Goal: a volume per atom of 20.16 Å³ for Si (diamond), within 0.01 Å³, by varying the strain along [111] under uniaxial stress. All runs use spline MEAM in LAMMPS. The available settings are -0.75, 0, +0.75 and +1.5 %. Runs at other settings are not possible.

Run 1 at 0 %: 20.03 Å³.
The current value is too low. Since stretching a crystal usually gives it more volume, the next run uses +1.5 %, which gives 20.16 Å³.
That is close enough to 20.16 Å³, and no further runs are made.